Choosing the biaxial strain in the (001) plane at which BAsO4 (I-4) attains a required density

At which biaxial strain in the (001) plane does the density of BAsO4 (I-4) reach 3.670 g/cm³, to within 0.010 g/cm³? Calculations with PBEsol in Quantum ESPRESSO are used to find out. Calculations can be run only at the following settings: -3, -1.5, 0, +1.5 and +3 %.

Starting at 0 %, we obtain 3.569 g/cm³. The value so far is too low. Since stretching a crystal usually lowers its density, the next setting to try is −1.5 %, which gives 3.632 g/cm³.

The last two points, joined by a straight line, reach the target at about −2.4 %. The closest available setting, −3 %, gives 3.698 g/cm³. The target of 3.670 g/cm³ lies between the results for −3 % and −1.5 %, which are neighbouring settings, yet neither result falls within the tolerance. The closer of the two is −3 %, with 3.698 g/cm³. A straight line between the two results reaches the target at about −2.4 %.